The question was at which biaxial strain in the (100) plane the strain normal to the plane of BaO2 (I4/mmm) reaches 1.3 %, within 0.1 %. We answered it with PBEsol calculations in VASP. Calculations could be set up at -1.6, -0.8, +0.8 and +1.6 % and at no other settings.

Starting at +0.8 %, we obtained -0.6 %. Because a crystal that is stretched in a plane usually gets thinner across it and the last result was too low, the next setting followed directly: -0.8 %. Its run gave 0.6 %. The last two runs, joined by a straight line, pointed to about -1.73 %. The next run was at -1.6 %, the nearest available setting, and gave 1.3 %. This was within the tolerance, so the search ended after three runs.